Using VASP and SCAN, the mean nearest-neighbour distance of 13 crystals that contain zinc is calculated one candidate at a time until a value of 1.961 Å within 0.030 Å is found. The mean atomic mass is already known for each candidate and is listed below.

| candidate | structure | mean atomic mass (u) |
|---|---|---|
| RbZn2BBr2O3 | R32 | 48.32 |
| ZnPbTe2 | P-4m2 | 131.94 |
| ZnAlSbS | R3m | 61.55 |
| K4ZnP2 | R-3m | 40.53 |
| ZnNi3N | Pm-3m | 51.09 |
| ZnBeSn2As4 | I-42m | 76.44 |
| ZnTe | wurtzite | 96.49 |
| CsZnF3 | cubic perovskite | 51.06 |
| Zn2TeSe | R3m | 84.33 |
| ZnBePb2As4 | I-42m | 98.56 |
| ZnCd3N | Pm-3m | 83.32 |
| ZnTe | zinc blende | 96.49 |
| ZnN | zinc blende | 39.69 |

For crystals that contain zinc, earlier results indicate that the mean nearest-neighbour distance is mostly larger where the mean atomic mass is higher. Candidates are chosen accordingly.

1. The search starts with ZnBePb2As4, which gives 2.406 Å.
2. With the result too high, ZnNi3N is calculated next, as its mean atomic mass of 51.09 u is lower. The value obtained is 2.010 Å.
3. A straight line through the last two results puts the target at a mean atomic mass of about 45.22 u. Of the remaining candidates, RbZn2BBr2O3 comes nearest (48.32 u) and gives 1.951 Å.

The target of 1.961 Å is met, so this is the crystal that was looked for.